Using GPAW 26.7.0 at the LDA level, we searched for the pressure giving Sc (hcp) a volume per atom of 21.29 Å³, within 0.09 Å³. Only 0, 2, 4 and 6 GPa can be used as settings for the runs.

A first calculation at 0 GPa yields 22.58 Å³.

The current value is too high. As pressure lowers the volume per atom, 4 GPa is the sensible next step, and it gives 21.27 Å³.

This is close enough to 21.29 Å³, and the search ends after two runs.

For exactly 21.29 Å³, interpolation between the runs suggests about 3.94 GPa.